**The volume per atom of NbInS2O2 (P2_1) as a function of biaxial strain in the (001) plane, and where it meets the target**

At what biaxial strain in the (001) plane does the volume per atom of NbInS2O2 (P2_1) come to 15.39 Å³, within 0.04 Å³? Calculations with PBEsol in VASP will settle this. We should keep in mind that runs can only be made at the following settings: -1.6, -0.8, 0, +0.8 and +1.6 %.

The first run, at 0 %, gives 15.74 Å³.

The value so far is too high. Since stretching a crystal usually gives it more volume, the next setting should lie on the side this indicates, and so we take -1.6 %, which gives 15.39 Å³. With this the target of 15.39 Å³ is reached within the tolerance, and the search ends after two runs.